Using Quantum ESPRESSO 7.5 with PBE, the search determines the share of Te replaced by Se at which the lattice parameter c of CdTe (wurtzite) equals 7.6642 Å, within a tolerance of 0.0300 Å. Calculations are limited to a fixed set of settings, namely 0, 25, 62.5, 87.5 and 100 %.

The initial run is made at 62.5 % and returns 7.3431 Å.
The value lies below the target. Since one run alone does not reveal the direction, a second run is made at 87.5 %, which gives 7.2157 Å.
Since the last change moved the value away from the target, the setting is taken to the other side, to 25 %. The result there is 7.5363 Å.
From the last two points, a linear estimate places the target at roughly 0 %. The run at 0 %, the closest setting on offer, returns 7.6643 Å.
The value is close enough to the target, and the workflow ends the search at this point.

The following table gathers the runs from the preceding steps, kept in the order in which they were made.

```
share replaced (%)   c (Å)
62.5                7.3431
87.5                7.2157
25                  7.5363
0                   7.6643
```